Our aim was to tune the pressure until the mean nearest-neighbour distance of Al4C3 (R-3m) came within 0.0030 Å of 1.9462 Å. All runs were done in VASP with r2SCAN. Our choice was restricted to the settings we could actually run, which were 0, 4, 8, 12 and 16 GPa.

We started at 12 GPa and got 1.9226 Å. Our current value is too low. From physics we expect that pressure usually brings the atoms closer together. Following that, we chose 4 GPa, and it gave 1.9474 Å. That lies within the tolerance of the target, so no more runs are needed. An interpolation between the runs puts the exact value of 1.9462 Å at about 4.39 GPa.